# Locating the target bulk modulus in a screen of crystals of space group P-43m

Using PET-OMAD-S in UPET, we calculate the bulk modulus of 11 crystals of space group P-43m one by one until one reaches 131.65 GPa within 3.00 GPa. Earlier calculations give the following mean nearest-neighbour distance for the candidates:

| candidate | mean nearest-neighbour distance (Å) |
|---|---|
| Al4SbAs3 | 2.4974 |
| Mg3Cu3Bi4 | 2.7471 |
| Mg3Cu3Sb4 | 2.6596 |
| Zn3HgSe4 | 2.4740 |
| Na5Li3Te4 | 3.0051 |
| GaIn3P4 | 2.4437 |
| Li4AlGa3C4 | 2.1240 |
| Ga4AsP3 | 2.3715 |
| Zn4Te3O | 2.2705 |
| HfTi3Ni4Sn4 | 2.5523 |
| In4P3N | 2.3443 |

Earlier results show that for crystals of space group P-43m the mean nearest-neighbour distance and the bulk modulus mostly move in opposite directions: a larger mean nearest-neighbour distance, a lower bulk modulus. The choice follows this rule.

1. The first candidate is Ga4AsP3, with a bulk modulus of 73.54 GPa.
2. This is too low, so next is a crystal with a smaller mean nearest-neighbour distance: Li4AlGa3C4, with 2.1240 Å. It gives 130.50 GPa.

With the target, 131.65 GPa, met, this is the crystal sought. The search ends after two runs.